Problem: at which strain along [1-100] under uniaxial stress does the volume per atom of WMo7N8 (P-6m2) reach 9.716 Å³, within 0.010 Å³? Calculations with PBEsol in the unnamed code answer this. Admissible settings: -3, -2, -1 and 0 %. No intermediate values can be computed.

At −3 %, the first run yields 9.684 Å³. With the value too low, the next setting is chosen on the side indicated by physics: stretching a crystal usually gives it more volume. This gives −1 %, with the result 9.785 Å³. From the last two runs, a straight line puts the target near −2.4 %. Taking the closest setting, −2 %, gives 9.734 Å³. Between −3 % and −2 % there is no further setting, and the target 9.716 Å³ falls between their results. Neither is within the tolerance. The best available setting is −2 %, which gives 9.734 Å³. Interpolating linearly gives an estimate of about −2.4 %.